Take 9 crystals of space group P3m1 that contain phosphorus. We're looking for a density of 2.968 g/cm³, to within 0.070 g/cm³. We compute one candidate at a time, with GFN1-xTB in tblite. Here's the mean atomic mass of each candidate. That part is known already.

| candidate | mean atomic mass (u) |
|---|---|
| Ga5InAsP5 | 57.77 |
| Ga6SbAs3P2 | 68.90 |
| AlInAsP3 | 51.61 |
| In6SbAs2P3 | 87.79 |
| Al4In2AsP5 | 47.28 |
| Al3Ga3SbP5 | 47.23 |
| Ga2InAsP2 | 65.19 |
| B3P2N | 18.06 |
| GaAlP2 | 39.66 |

Earlier results on crystals of space group P3m1 that contain phosphorus tell us something. Mean atomic masses and densities mostly rise together there. A higher mean atomic mass points to a higher density. That guides the search.

The first run is Al4In2AsP5, and it gives 3.410 g/cm³.

Too high. So next we want a lower mean atomic mass. That's GaAlP2, at 39.66 u. It gives 3.004 g/cm³.

This crystal fits. The search ends here.